For NiPtAsI (P3m1), find the pressure that gives a lattice parameter a of 3.79 Å, within 0.01 Å. Method PBE, program CP2K. Choice of setting is restricted to 0, 2, 4 and 6 GPa.

Run 1, at 0 GPa, gives 3.83 Å. Value too high. Because pressure usually shortens the lattice parameters, the search moves to 2 GPa. Result: 3.80 Å. This is within tolerance, and the search ends after two runs.